# YTaO4 (I-4m2): setting the band gap by biaxial strain in the (001) plane

The question is which biaxial strain in the (001) plane brings the band gap of YTaO4 (I-4m2) to 2.46 eV, within 0.01 eV. Calculations with rev-vdW-DF2 in CP2K answer it. All crystal structures come from an earlier relaxation with r2SCAN. Runs are possible only at 0, +0.8, +1.6 and +2.4 %.

The first run, at 0 %, gives 2.53 eV.

The first setting lay at the edge of the range. The resulting value was too high. The search could only continue in one direction. It continued with +1.6 %. The value there is 2.41 eV.

A straight line through the last two results points to roughly +0.93 %. The next run uses +0.8 %, the nearest setting. It yields 2.46 eV.

The value falls inside the tolerance. The search took three runs in all.